# Which of the crystals of space group Cmmm has the wanted maximum zone-centre phonon frequency without LO shift

Question: which of 13 crystals of space group Cmmm has a maximum zone-centre phonon frequency without LO shift of 355 cm⁻¹, within 20 cm⁻¹? Method: PBEsol in Quantum ESPRESSO 7.5, one candidate per run.

The table lists the mean nearest-neighbour distance of each candidate, taken from earlier calculations.

| candidate | mean nearest-neighbour distance (Å) |
|---|---|
| VMo | 2.60 |
| Ge3SnO8 | 1.91 |
| Si3SnO8 | 1.81 |
| YSc2InN4 | 2.30 |
| HfSnO4 | 2.07 |
| CaCdF4 | 2.23 |
| ZrHf2TiO8 | 2.02 |
| SiGe3O8 | 1.83 |
| NbWMo2 | 2.71 |
| NbMo3 | 2.70 |
| TiMo3 | 2.69 |
| Mg5ZnO6 | 2.10 |
| BiSbO4 | 2.06 |

Within crystals of space group Cmmm, the maximum zone-centre phonon frequency without LO shift is mostly lower where the mean nearest-neighbour distance is larger. Earlier results show this trend. It guides which candidate comes next.

The first run is for HfSnO4. Its maximum zone-centre phonon frequency without LO shift is 759 cm⁻¹. This is too high. A crystal with a larger mean nearest-neighbour distance is next: NbMo3, with 2.70 Å. It gives 264 cm⁻¹. The last two points, joined by a straight line, reach the target near a mean nearest-neighbour distance of 2.58 Å. VMo is the nearest candidate left (2.60 Å). It gives 286 cm⁻¹. A straight line through the last two results puts the target at a mean nearest-neighbour distance of about 2.29 Å. Of the candidates left, YSc2InN4 comes nearest, with 2.30 Å. It gives 623 cm⁻¹. This search ends with no crystal found. It used four runs. The wanted mean nearest-neighbour distance is expected between 2.30 Å and 2.60 Å, based on the results and the search rule. The candidates not yet computed all fall outside that range. The best result is 286 cm⁻¹, obtained for VMo.